The aim is the pressure that brings the mean nearest-neighbour distance of TiAl (P4/mmm) to 2.795 Å within 0.004 Å. The calculations use PET-OMAD-S in UPET. Calculations are available only at 0, 3, 6 and 9 GPa.

The first run, at 9 GPa, gives 2.723 Å.

It is known that pressure usually brings the atoms closer together. As the result was too low, the search moved to 6 GPa and obtained 2.746 Å.

The linear estimate from the last two runs places the target near -0.4 GPa. We run at 0 GPa, the closest available setting, and obtain 2.797 Å.

The target of 2.795 Å is thus met within the tolerance, and the search stops here.